This entry determines, by PBEsol calculations in VASP, the share of Bi replaced by As at which Ca4Bi2O (I4/mmm) attains a volume per atom of 25.756 Å³ within 0.200 Å³. Calculations can be done at 0, 25, 50, 75 and 100 % and at no other settings.

At 100 % the result is 22.182 Å³.
I began at an extreme setting, and the value came out too low. That leaves the settings on a single side, and of these I take 50 % next. The result is 24.106 Å³.
A linear estimate from the last two runs puts the target near 7 %. I run at 0 %, the closest available setting, and get 25.801 Å³.
With this value inside the tolerance, the search is complete after three runs.